### Crystals of space group R-3: screening for a target maximum atomic spin moment

This entry records a search among 12 crystals of space group R-3 for one with a maximum atomic spin moment of 2.58 μB, to within 0.08 μB. Candidates are calculated one after another using rVV10 in the unnamed plane-wave code. The candidates and their volume per atom, as obtained in earlier calculations, are as follows.

```
candidate  volume per atom (Å³)
CrI3                     34.182
Ag2ReCl6                 23.340
CrBr3                    26.760
CrSiTe3                  28.430
MnSbS3                   21.157
MnGeTe3                  28.476
VCl3                     22.392
Au2ReCl6                 23.602
La2MnCdO6                13.349
Li2ReCl6                 21.383
La2MgMnO6                12.003
FeBr3                    27.056
```

In earlier work on crystals of space group R-3, crystals with a larger volume per atom have mostly shown a larger maximum atomic spin moment. The next candidate is chosen with this in mind. For FeBr3, the first candidate, the calculation gave 3.60 μB. The value lies above the target. The next calculation was for MnSbS3, which has a smaller volume per atom (21.157 Å³), and the result was 2.53 μB. This identifies the crystal in question, and no further candidates were examined.